A crystal with the chosen Debye temperature among crystals of two elements

The question is which of 10 crystals of two elements has a Debye temperature of 200.4 K, within 10.0 K. The Debye temperature is calculated for one candidate at a time with MACE-MPA-0 in MACE 0.3.16. Earlier calculations already give the mean nearest-neighbour distance for every candidate. These values are collected in the following table.

| candidate | mean nearest-neighbour distance (Å) |
|---|---|
| TiO2 (Pbca) | 1.8843 |
| NiPt7 (P2/m) | 2.7311 |
| Co4Ni3 (I4/mmm) | 2.4774 |
| TaPd3 (I4/mmm) | 2.7830 |
| CoCu (P4/nmm) | 2.4727 |
| NbRh (P4/mmm) | 2.8121 |
| CuSn4 (Ccce) | 2.7899 |
| PdMo3 (Cu3Au type) | 2.8059 |
| SnC (zinc blende) | 2.1854 |
| VAg3 (Cu3Au type) | 2.9236 |

For crystals of two elements, earlier results suggest that a larger mean nearest-neighbour distance mostly goes with a lower Debye temperature, and the choice of candidates follows this.

The calculation for TiO2, the first candidate, gives 650.6 K.

Above target. The next choice is VAg3, with a larger mean nearest-neighbour distance of 2.9236 Å, giving 203.7 K.

So this is the crystal that fits the target of 200.4 K. The search ends after two runs.